# Elastic constant C11 across crystals of three elements: looking for a match

Goal: among 9 crystals of three elements, one with an elastic constant C11 of 92 GPa, within 6 GPa. I run PET-OMat-S in UPET 0.3.1 on the candidates one after the other. From earlier calculations I already have the volume per atom of each candidate:

\begin{tabular}{lr}
\hline
candidate & volume per atom (Å³) \\
\hline
GeSnPb2 (P3m1) & 35.30 \\
MnCrBi2 (P-3m1) & 23.33 \\
Al6GaSb7 (I-4m2) & 30.20 \\
Ti6GaPb (P-6m2) & 17.59 \\
NiCu5Sn6 (R-3) & 18.99 \\
MgHgO2 (P3m1) & 15.03 \\
Mn2NiCu (R3m) & 11.02 \\
Sc3SnC (Pm-3m) & 18.65 \\
GaNiO3 (R-3) & 9.92 \\
\hline
\end{tabular}

I go by a trend among crystals of three elements: a larger volume per atom usually comes with a lower elastic constant C11. The first candidate is NiCu5Sn6, and its elastic constant C11 comes out as 117 GPa. Too high. I moved to MnCrBi2, whose volume per atom is larger (23.33 Å³), and got 89 GPa. This is within tolerance, so the search ends here after two runs.